# Band gap across crystals of two elements: a targeted search

The question is which of 10 crystals of two elements reaches a band gap of 4.48 eV to within 0.10 eV. Candidates are calculated one after another with RPBE in GPAW. No relaxation was performed at this stage. The structures had already been relaxed with PBE+D3(BJ). Below is the known mean atomic mass of every candidate.

| candidate | structure | mean atomic mass (u) |
|---|---|---|
| HfS2 | CdI2 type | 80.9 |
| HfO2 | CdI2 type | 70.2 |
| NbF5 | I4/m | 31.3 |
| WSe2 | P6_3/mmc | 113.9 |
| Nb2O5 | Pmmn | 38.0 |
| MoS2 | P6_3/mmc | 53.4 |
| AsF5 | I4/m | 28.3 |
| BiF5 | I4/m | 50.7 |
| Nb2O5 | Pbam | 38.0 |
| Sb2Se3 | R-3m | 96.1 |

Earlier results for crystals of two elements show that those with a higher mean atomic mass mostly have a smaller band gap. This guides the choice of candidates. The calculation of Sb2Se3, as first candidate, yields 0.00 eV. The result falls short of the target. The next candidate therefore has a lower mean atomic mass: NbF5 (31.3 u), which gives 4.46 eV. This crystal is therefore the one sought, and no further candidates are examined.